The target is a band gap of 1.75 eV for PbTiO3 (P4mm), to within 0.01 eV. The setting varied is biaxial strain in the (110) plane, and each run uses PBE in the unnamed code. Of all possible settings, only -3.6, -2.4, -1.2 and 0 % are covered by calculations.

The search begins at 0 %, with a result of 1.97 eV. Too high a value at the very first setting, which lies at one end of the range, leaves settings on one side only. Of these, −2.4 % is tried next and gives 1.85 eV. On a straight line through the previous two results the target falls at about −4.4 %. Running at −3.6 %, the nearest setting, gives 1.75 eV. With that, the result lies within the tolerance, and the search stops after three runs.